# Screening of crystals of space group C2/m for a specified density

Using EAM in LAMMPS 22 Jul 2025, we calculated the density for one candidate at a time in order to find which of 13 crystals of space group C2/m reaches 16.418 g/cm³ within 0.200 g/cm³.

The following table gives the known mean atomic mass of each candidate.

```json
[
  {"candidate": "Ti3Mo4", "mean atomic mass (u)": 75.3},
  {"candidate": "Ta4Co7Ni", "mean atomic mass (u)": 99.6},
  {"candidate": "TiAl4", "mean atomic mass (u)": 31.2},
  {"candidate": "Cu5Pt", "mean atomic mass (u)": 85.5},
  {"candidate": "CoCu2", "mean atomic mass (u)": 62.0},
  {"candidate": "Fe2Co5", "mean atomic mass (u)": 58.1},
  {"candidate": "AlPb", "mean atomic mass (u)": 117.1},
  {"candidate": "Fe3Pd", "mean atomic mass (u)": 68.5},
  {"candidate": "Fe3Ni2Pd", "mean atomic mass (u)": 65.2},
  {"candidate": "TaMo7", "mean atomic mass (u)": 106.6},
  {"candidate": "W3Mo5", "mean atomic mass (u)": 128.9},
  {"candidate": "Fe2Co2Ni", "mean atomic mass (u)": 57.6},
  {"candidate": "TaW2Mo", "mean atomic mass (u)": 161.1}
]
```

In previous work on crystals of space group C2/m, crystals with a higher mean atomic mass were found for the most part to have a higher density. This observation informed the order in which candidates were examined. We began with Fe3Pd, for which the density was calculated to be 9.021 g/cm³. With the result below the target, the search moved to TaW2Mo, whose mean atomic mass is higher at 161.1 u, and obtained 16.452 g/cm³. As the value lies within the tolerance, this is the crystal sought, found after two runs.